The aim here is to find the pressure at which HfSn3O8 (Pmmm) has a change in volume per atom of -0.65 %, to within 0.09 %. The runs were done with PBEsol in VASP 6.6.1. Bear in mind that we can only look at 1.5, 3, 4.5 and 6 GPa, since those are the settings for which runs can be done here.

A first calculation at 4.5 GPa yields -1.91 %. The result lies below the target. To learn which way to move, a second run was made at 6 GPa, and it gives -2.51 %. A straight-line estimate through the last two runs lands at about 1.3 GPa. Since 1.5 GPa is the nearest available setting, that was run next, giving -0.66 %. This is within the tolerance of the target, so the search stops here after three runs.